**Target lattice parameter c of AlCu2Ag (R-3m): scan in pressure**

Target: lattice parameter c of AlCu2Ag (R-3m) equal to 20.93 Å (tolerance 0.04 Å). Varied: pressure. Method: PBE, VASP 6.6.1. The data set contains runs at 0, 4, 8 and 16 GPa and at no other settings.

A first calculation at 0 GPa gives 21.15 Å. 8 GPa is chosen next. The value so far is too high, and pressure usually shortens the lattice parameters. The run with 8 GPa gives 20.73 Å. From the last two points, a straight line predicts the target at about 4.2 GPa. Running at 4 GPa, the nearest available value, gives 20.93 Å. That lies within the tolerance, so no further runs are made.